# Reaching a target mean nearest-neighbour distance for GaInSb2 (P3m1) by adjusting the share of Ga replaced by Al

The target is a mean nearest-neighbour distance of 2.7096 Å for GaInSb2 (P3m1). A deviation of up to 0.0006 Å is acceptable. We change the share of Ga replaced by Al and calculate with PBEsol in VASP. Keep in mind that only a few settings are available. They are 0, 33.3, 66.7 and 100 %.

Our starting point is 33.3 %. There the calculation gives 2.7009 Å.

The value falls short of the target. To learn which way to go, we need another point. At 100 % we obtain 2.7100 Å. This result is within the tolerance. No more runs are needed.